The task is to find, among 12 films with (110) faces that contain nickel, one whose maximum atomic spin moment is 1.83 μB within 0.10 μB. Calculations use PBEsol in SIESTA, one crystal at a time. For each candidate, the density of states near the Fermi level from earlier calculations is as follows.

```
candidate      crystal structure                    film  DOS within 0.2 eV of the Fermi level (states/eV per atom)
MnFeNi(110)                 I4mm                   5.2 Å                                                       1.10
Fe3NiB2(110)                Fmm2                   3.6 Å                                                       0.72
Ni2AuPt(110)                   –  8 Å, Au at the surface                                                       1.45
CoNi(110)                 P4/mmm                   6.9 Å                                                       1.33
FeNi5(110)                  Pmmm                   8.0 Å                                                       1.23
Ni3Pd(110)                  Pmmm                   4.1 Å                                                       1.94
Ni2Pt(110)                I4/mmm                   7.5 Å                                                       1.71
Fe2Ni(110)                I4/mmm                   5.2 Å                                                       1.07
Mn2FeNi(110)                P4mm                   3.5 Å                                                       0.88
CoNiPd2(110)                Pmm2                   4.3 Å                                                       1.25
MnFe2Ni2(110)                  –  8 Å, Mn at the surface                                                       1.04
Fe3Ni2(110)                    –  8 Å, Fe at the surface                                                       1.09
```

Guide for films with (110) faces that contain nickel, from earlier results: a higher density of states near the Fermi level mostly comes with a smaller maximum atomic spin moment. The search starts with MnFeNi(110), which gives 3.95 μB. The result exceeds the target, so the search moves to a higher density of states near the Fermi level: Ni2Pt(110) (1.71 states/eV per atom) yields 0.73 μB. A straight line through the last two results puts the target at a density of states near the Fermi level of about 1.50 states/eV per atom. Of those left, Ni2AuPt(110) comes nearest (1.45 states/eV per atom) and gives 0.67 μB. Ni2AuPt(110) goes the wrong way despite its density of states near the Fermi level. Other factors count too, and the search continues. To bring the value up, FeNi5(110) follows, whose density of states near the Fermi level of 1.23 states/eV per atom is lower. Result: 2.95 μB. Joining the last two results by a straight line points to a density of states near the Fermi level of about 1.34 states/eV per atom. Among the rest, CoNi(110), at 1.33 states/eV per atom, is closest. Its result is 1.87 μB. This is the crystal that was sought, and the search ends.